# Which of the crystals of space group Pbam reaches the wanted volume per atom?

Among 9 crystals of space group Pbam, we look for a volume per atom of 22.06 Å³ within 0.60 Å³, running PBE calculations in VASP 6.6.1 for one candidate at a time. Each candidate comes with a known mean atomic mass, listed below.

| candidate | mean atomic mass (u) |
|---|---|
| Tb5Zn2In2Fe2 | 115.2 |
| Li2Ni3C2 | 30.6 |
| ScCrB4 | 23.4 |
| Ba2SnO4 | 65.3 |
| La2CdFe2 | 100.4 |
| Lu5In4Co2 | 132.0 |
| Dy5In4Ni2 | 126.3 |
| Nd2NiB10 | 35.0 |
| Mn2Pd3Si2 | 69.3 |

Earlier results for crystals of space group Pbam show that those with a higher mean atomic mass mostly have a larger volume per atom, and this guides the choice. For Mn2Pd3Si2, the first candidate, we get 14.84 Å³. The last value lies below the target, so the next candidate needs a higher mean atomic mass. We choose Tb5Zn2In2Fe2 (115.2 u), which gives 22.60 Å³. This is the crystal in question, and the search ends after two runs.